Using PBEsol in the unnamed code, I calculate the transverse speed of sound of one candidate at a time, looking among 14 crystals that contain mercury for a value of 1.799 km/s within 0.020 km/s.

Below, I list the known mean atomic mass of every candidate.

```
candidate	structure	mean atomic mass (u)
Hg5Se4S	R3m	135.09
Ca2MgHg3O6	C2/m	66.85
GaHgSbTe	R3m	129.92
CdHgSeS	Pmm2	106.01
Hg2TeS	P-4m2	140.21
Ag2HgSiTe4	I-42m	119.35
Cu2HgSnTeSeS2	Cm	89.64
ZnHgSe2	Pmn2_1	105.98
Ga2HgSe2	C2/m	99.60
Zn3HgTe2Se2	P3m1	101.23
ZnHg3Te2SeS	Cm	129.17
ZnCd2Hg2S5	Cm	85.17
Zn2Cd3Hg3Se8	Cmm2	106.35
Zn3HgSeS3	R3m	71.49
```

Within crystals that contain mercury, earlier results link a higher mean atomic mass to a lower transverse speed of sound in most cases. I let this steer the search.

The first candidate is Zn3HgSeS3, and its transverse speed of sound comes out as 2.190 km/s. The result is above the target. Next is Zn2Cd3Hg3Se8, whose mean atomic mass is higher at 106.35 u. It gives 1.608 km/s. Drawing a straight line through the last two points, I expect the target at a mean atomic mass of roughly 94.91 u. I pick Ga2HgSe2 (99.60 u) and get 1.323 km/s. The run for Ga2HgSe2 goes against the tendency. Other factors besides the mean atomic mass matter. Since the value falls short, I move to a lower mean atomic mass and choose ZnCd2Hg2S5 (85.17 u). The result is 1.795 km/s. It matches the target of 1.799 km/s, and I stop after four runs.